### Dependence of the in-plane stress of ZnCuAs (half-Heusler) on biaxial strain in the (001) plane

This search determines the biaxial strain in the (001) plane that brings the in-plane stress of ZnCuAs (half-Heusler) to −1.2 GPa (tolerance 0.1 GPa). Each run is a PBEsol calculation in GPAW. Runs are available only at -2, -1, +1 and +2 %.

Run 1 at −1 %: −0.5 GPa.

The current value is too high, and more stretching needs more tensile stress. This points to −2 % as the next setting. It gives −1.2 GPa.

This is within the tolerance, and the search ends.